# Tuning the density of states near the Fermi level of ZrRu (CsCl type) through the share of Zr replaced by Al

At which share of Zr replaced by Al does the density of states near the Fermi level of ZrRu (CsCl type) come to 0.736 states/eV per atom, within 0.020 states/eV per atom? This is determined here by calculations with PBEsol, carried out in VASP 6.6.1. Runs can be performed at 0, 33.3, 66.7 and 100 %, and at no settings in between.

The first run, at 66.7 %, gives 0.600 states/eV per atom. The value is below the target. Since one run alone does not indicate the direction, a second calculation follows at 100 %, yielding 0.724 states/eV per atom. This is within the tolerance of the target, so the search ends here.